### Strain along [100] under uniaxial stress needed for a given mean nearest-neighbour distance in VS (Pnma)

The aim is to find the strain along [100] under uniaxial stress at which VS (Pnma) has a mean nearest-neighbour distance of 2.3090 Å, within 0.0006 Å. Method: PBEsol in VASP. The available settings are -1.6, -0.8, 0, +0.8 and +1.6 %, and no others can be run.

Starting at -1.6 % gives 2.2991 Å.

0 % comes next, because stretching a crystal usually moves its atoms apart and the value so far is too low. It gives 2.3052 Å.

A straight line through the two latest runs points to about +1.00 %. The run at +0.8 %, closest to it, gives 2.3080 Å.

The last step moved toward the target but fell short. A run further on, at +1.6 %, gives 2.3108 Å.

Neither neighbour is within the tolerance: +0.8 % and +1.6 % bracket 2.3090 Å but both miss. Closest: +0.8 %, at 2.3080 Å. A straight line between the two gives roughly +1.09 %.